# Protocol: setting the density of NbRu (P4/mmm) through the pressure

The question here is which pressure gives NbRu (P4/mmm) a density of 10.106 g/cm³, to within 0.020 g/cm³. Calculations with PBE, run in CP2K 2026.2, are used to answer it. The possible settings for a run are limited to 0, 3, 6 and 12 GPa, so the answer has to be found among these values.

Run 1 is made at 0 GPa. It gives 9.974 g/cm³. So far the result is too low. It is known that pressure raises the density. The search therefore continues with 6 GPa, and the calculation returns 10.221 g/cm³. A linear estimate from the last two points puts the target near 3.2 GPa, so the run is made at 3 GPa, the closest setting available, and gives 10.100 g/cm³. The result lies close enough to the target of 10.106 g/cm³, and the search stops after three runs.